## Cs2AuSbCl6 (P4/mmm): finding the right pressure for a target density

Looking for the pressure that puts the density of Cs2AuSbCl6 (P4/mmm) at 4.824 g/cm³ to within 0.020 g/cm³, using PET-OMAD-S calculations in UPET. The available settings are limited to 0, 1, 2 and 3 GPa, and the answer must be sought among these.

Starting point 0 GPa, result 4.367 g/cm³. With the value too low and knowing that pressure raises the density, we step over to 2 GPa. That run gives 4.690 g/cm³.

Going by a linear estimate, about 2.8 GPa. The nearest setting is 3 GPa, giving 4.811 g/cm³. This falls within the tolerance of the target, and the search ends after three runs.